We wish to identify which of 15 crystals with the half-Heusler structure comes within 0.070 eV/atom of a formation energy of 0.726 eV/atom. Each candidate is calculated separately in MACE with MACE-MPA-0.

The table below lists the volume per atom of each candidate, as known from earlier calculations.

<table>
<tr><th>candidate</th><th>volume per atom (Å³)</th></tr>
<tr><td>GaCuPt</td><td>16.08</td></tr>
<tr><td>ZrIrAs</td><td>19.25</td></tr>
<tr><td>HfRuSi</td><td>18.26</td></tr>
<tr><td>PtSiGe</td><td>17.11</td></tr>
<tr><td>NbCoPb</td><td>18.84</td></tr>
<tr><td>NiMoSi</td><td>14.58</td></tr>
<tr><td>SrICl</td><td>36.74</td></tr>
<tr><td>HfNiSi</td><td>15.98</td></tr>
<tr><td>NiReAs</td><td>15.15</td></tr>
<tr><td>ZrPtGe</td><td>19.82</td></tr>
<tr><td>ZnAgN</td><td>13.76</td></tr>
<tr><td>TiNiSb</td><td>17.25</td></tr>
<tr><td>TiNiSi</td><td>14.44</td></tr>
<tr><td>TiMoSi</td><td>17.24</td></tr>
<tr><td>YAuPb</td><td>26.94</td></tr>
</table>

To choose among the candidates, we can draw on earlier results for crystals with the half-Heusler structure. In these, crystals with a larger volume per atom mostly have a lower formation energy.

1. Our starting candidate is YAuPb, whose formation energy is found to be −0.683 eV/atom.
2. Because this is too low, the next run is for HfNiSi, a crystal with a smaller volume per atom (15.98 Å³). It yields −0.775 eV/atom.
3. The result for HfNiSi has moved away from the target, contrary to the rule of thumb. This shows that the volume per atom is not the only factor that matters. We are below the target, so we look for a smaller volume per atom. The choice falls on ZnAgN, with 13.76 Å³, which gives 0.733 eV/atom.

The result for ZnAgN, 0.733 eV/atom, is close enough to the target of 0.726 eV/atom. In total, three runs were needed.